## Matching a target density of states near the Fermi level among films with (10-10) faces that contain aluminium

Among 10 films with (10-10) faces that contain aluminium, we look for a crystal whose density of states near the Fermi level equals 1.034 states/eV per atom within 0.030 states/eV per atom. Each candidate is calculated in turn with PBEsol in Quantum ESPRESSO 7.5.

Earlier calculations provide the mean nearest-neighbour distance for every candidate, as the following table shows.

```
candidate           crystal structure                     film  mean nearest-neighbour distance (Å)
TiNb3Al2Ru6(10-10)              P-3m1                    3.8 Å                                 2.46
Al3Pt2(10-10)                   P-3m1                   14.6 Å                                 2.49
Sc2Al(10-10)                        –  13 Å, Sc at the surface                                 2.85
Ti4Al2CN(10-10)                 P-3m1                   13.0 Å                                 2.23
AlCu(10-10)                      R-3m                    7.1 Å                                 2.47
LiSc5Al3(10-10)                     –  13 Å, Li at the surface                                 2.84
MgSc5Al3(10-10)                     –  13 Å, Mg at the surface                                 2.85
Ti2NbAl3(10-10)                 P-3m1                    7.8 Å                                 2.65
Zr2AlN(10-10)                P6_3/mmc                   11.2 Å                                 2.37
Sc5ZrAl3(10-10)                     –  13 Å, Zr at the surface                                 2.84
```

In earlier results for films with (10-10) faces that contain aluminium, the density of states near the Fermi level is mostly higher where the mean nearest-neighbour distance is larger. This guides which candidate we examine next.

We start with TiNb3Al2Ru6(10-10), whose density of states near the Fermi level comes out at 0.898 states/eV per atom. The value falls short of the target, and we choose Al3Pt2(10-10), whose mean nearest-neighbour distance is larger at 2.49 Å. It gives 0.247 states/eV per atom. With Al3Pt2(10-10), the result moves the wrong way, against the rule of thumb. This means mean nearest-neighbour distance does not account for everything, and we go on with the search. To bring the value up, we select Sc2Al(10-10), whose mean nearest-neighbour distance of 2.85 Å is larger, and obtain 1.025 states/eV per atom. With 1.025 states/eV per atom, Sc2Al(10-10) satisfies the target of 1.034 states/eV per atom, and the search ends after three runs.